**Searching crystals of three elements for a target minimum direct gap**

Target: minimum direct gap of 2.25 eV ± 0.07 eV among 8 crystals of three elements. Candidates are calculated one by one with revPBE in FLEUR. Before the calculations, each structure was relaxed using PBE.

The table lists the mean atomic mass, known beforehand, for each candidate.

| candidate | structure | mean atomic mass (u) |
|---|---|---|
| SrTiO3 | cubic perovskite | 36.7 |
| Pb2SeS | R-3m | 131.4 |
| SrTiO3 | Amm2 | 36.7 |
| ZnCdTe2 | R3m | 108.2 |
| Rb2PdCl6 | Fm-3m | 54.5 |
| Mg3HgO4 | Cmmm | 42.2 |
| HfGeO4 | P-4m2 | 52.5 |
| BaTiO3 | Amm2 | 46.6 |

For crystals of three elements, earlier results link mean atomic mass and minimum direct gap: where the mean atomic mass is higher, the minimum direct gap is mostly smaller. This sets the order of the search.

Starting with Rb2PdCl6: 1.37 eV. Too low, so a crystal with a lower mean atomic mass is next: SrTiO3 (cubic perovskite) (mean atomic mass 36.7 u). It gives 2.22 eV. This crystal matches the target within the tolerance, which ends the search after two runs.